We searched 11 crystals that contain barium for an effective electron mass of 0.362 mₑ within 0.030 mₑ, running PBEsol in VASP 6.6.1 on one candidate at a time.

Earlier calculations had given the band gap for every candidate, as listed below.

```
candidate   structure  band gap (eV)
Ba2ZnWO6        Fm-3m            2.9
Ba2SiGeF12       C2/m            6.0
Ba2NbBiO6        I4/m            2.2
Ba3AsPS8         P3m1            1.1
Ba2CdHgS4      Pmn2_1            1.4
BaSbO3            R-3            0.6
Ba3HfTi2O9         Cm            2.2
BaZr2PbS6      P4/mmm            0.4
Ba2CaWS6         I4/m            0.3
BaCaO4         P2_1/c            2.8
BaCaZr2O6        Cmmm            3.1
```

In earlier results for crystals that contain barium, the effective electron mass was mostly larger when the band gap was larger. The candidates were chosen with this in mind.

The first candidate was Ba3HfTi2O9, with an effective electron mass of 0.651 mₑ. This was too high, so the next candidate had a smaller band gap: Ba3AsPS8, at 1.1 eV. It gave 0.360 mₑ. This was the crystal being looked for, and the search ended there.